**Finding the biaxial strain in the (010) plane that gives Ge2TeSe (Cm) a wanted volume per atom**

For Ge2TeSe (Cm), we look for the biaxial strain in the (010) plane that brings the volume per atom to 25.382 Å³, within 0.070 Å³. Each setting is calculated with SevenNet-l3i5, using SevenNet. Only the following settings can be run: -2, -1, 0, +1 and +2 %.

The first run, at -1 %, gives 25.699 Å³. The value so far is too high. Since stretching a crystal usually gives it more volume, the next setting should lie on the side that corrects this, so the next run uses -2 %. It gives 25.334 Å³. With this, the target 25.382 Å³ is met within the tolerance. The search is complete. An interpolation of the runs gives about -1.87 % for exactly 25.382 Å³.